So, for As (R-3m): which strain along [1-100] under uniaxial stress brings its uniaxial stress to -1.784 GPa, to within 0.200 GPa? We'll work it out with SevenNet-l3i5+D3(BJ), using SevenNet. Keep in mind that the choices are -2.4, -1.2, +1.2 and +2.4 %. We can't do a run at any other setting.

The first run, at +1.2 %, gives 0.877 GPa. We know that more stretching needs more tensile stress. With the current value too high, the sensible next step is -2.4 %, and that gives -1.671 GPa. This is close enough to -1.784 GPa, within the tolerance, so the search is done after two runs.